Here the task is to tune the share of P replaced by Sb until the density of Al5AsP4 (I-4) is 3.24 g/cm³, within 0.08 g/cm³. The runs are done with PBE in VASP. You can only run the calculation at the following settings: 0, 25, 50, 75 and 100 %.

Starting at 100 %, we obtain 4.02 g/cm³. With 50 %, the next run gives 3.46 g/cm³. This is the only direction left, because the first run used the last setting at one end of the range and its value was too high. A straight line through the last two runs reaches the target at about 30 %. The nearest available setting is 25 %, which gives 3.07 g/cm³. Between 25 % and 50 % there is no other setting to try, and the target of 3.24 g/cm³ falls between their results. Neither result is within the tolerance. We report 25 % as the closest, with 3.07 g/cm³, and note that a straight line between the two results crosses 3.24 g/cm³ at about 36 %.